Calculations with PBE in GPAW 26.7.0 were run one candidate at a time to find which of 10 point defects in crystals that contain oxygen gives a gap between filled and empty levels of 0.525 eV within 0.040 eV.

From earlier calculations, the change in volume per atom was available for every candidate:

\begin{tabular}{lrrr}
\hline
candidate & crystal structure & defect & change in volume (\%) \\
\hline
ZrHfTi2O8 & Pm & P-doped, cell of 24 atoms & -5.3 \\
AlCo2O4 & Imma & Zn-doped, cell of 28 atoms & 0.3 \\
ScCuSO & Pmm2 & 12.5\% Zn & 0.5 \\
Cd4SiSnO8 & F-43m & 12.5\% Al & -3.0 \\
La2O3 & P-3m1 & Y-doped, cell of 30 atoms & -1.5 \\
ZrSO & P4/nmm & Se-doped, cell of 24 atoms & 1.2 \\
BPO4 & I-4 & Si-doped, cell of 30 atoms & 8.5 \\
Sr2TiSnO6 & I4/m & V-doped, cell of 40 atoms & -0.3 \\
Ba2ZrHfO6 & P4/mmm & 8.33\% Cl & 5.2 \\
GeO2 & P3\_221 & 16.7\% In & 5.0 \\
\hline
\end{tabular}

The choice was guided by earlier results for point defects in crystals that contain oxygen, among which a larger change in volume per atom mostly went with a smaller gap between filled and empty levels.

The initial candidate, Si-doped BPO4, yielded a gap between filled and empty levels of 0.000 eV. Too low. The next candidate, Ba2ZrHfO6 with 8.33% Cl, had a smaller change in volume per atom (5.2 %) and gave 0.000 eV. Since the value fell short of the target, GeO2 with 16.7% In was chosen for its smaller change in volume per atom of 5.0 %. The result was 0.000 eV. With the result too low, the search moved to a smaller change in volume per atom: Se-doped ZrSO (1.2 %), which gave 0.759 eV. Result: no crystal found. The rule used for the search, together with the results obtained, indicated a change in volume per atom between 1.2 % and 5.0 %. None of the candidates not yet tried lay within those limits. The closest was Se-doped ZrSO, at 0.759 eV. In total, four runs were made.